Among 9 crystals of space group Pm that contain rhodium, one is sought with a Young's modulus of 169.84 GPa, within 4.00 GPa. Since each Young's modulus must be calculated with MACE-MPA-0 in MACE, the candidates are taken one by one. For each candidate, the volume per atom has already been calculated. These values are collected in the following table.

| candidate | volume per atom (Å³) |
|---|---|
| Mn2Rh2Bi3Sb | 21.96 |
| Mn2Rh2Pb3Sb | 22.31 |
| Mn2Rh2SbAs3 | 16.44 |
| Fe2PtRhB4 | 9.32 |
| Al10Ni3PtRh | 16.13 |
| Fe3Rh3AsP2 | 13.06 |
| Mn2In3Rh2Sb | 18.45 |
| Al10Co3PtRh | 15.78 |
| Cu3AgRh2 | 13.85 |

For crystals of space group Pm that contain rhodium, earlier results indicate that a larger volume per atom mostly goes with a lower Young's modulus, and the choice of candidates is guided by this.

The first candidate is Mn2Rh2SbAs3, and its Young's modulus comes out as 115.39 GPa.

The value is below the target, which points to a smaller volume per atom. Accordingly, Fe3Rh3AsP2 (volume per atom 13.06 Å³) is calculated and gives 165.93 GPa.

With this value the target of 169.84 GPa is met within the tolerance, and this crystal is taken as the one sought.